For CdTe (zinc blende), the biaxial strain in the (111) plane is sought at which its mean nearest-neighbour distance comes to 2.8192 Å, within 0.0010 Å, by means of PBEsol calculations performed with VASP. Calculations are available only at -2, -1, 0, +1 and +2 %, so the answer can be given only in terms of these settings.

The first setting tried is 0 %, which gives 2.8117 Å. The value obtained so far is too low, and since stretching a crystal usually moves its atoms apart, the next run was placed at +1 %, which gave 2.8156 Å. A linear estimate based on the last two runs puts the target near +1.9 %. Since the closest setting available is +2 %, the run is made there, with a result of 2.8186 Å. This lies within the tolerance of the target, and the search therefore ends here.